Aim of this series: the biaxial strain in the (001) plane giving HfSnO4 (Cmmm) a band gap of 1.888 eV within 0.010 eV, found from runs with WC in Elk 10.4.9. Before these runs, the structures had been relaxed using PBE. Settings available for the runs: 0, +1, +2 and +3 %. Nothing in between could be run.

Started at 0 %. Result: 2.054 eV. The first run had used a setting at one end of the range, and its result was too high. Only settings on one side were left, so +2 % came next. It gave 1.891 eV. That met the target within the tolerance. The search was closed after two runs.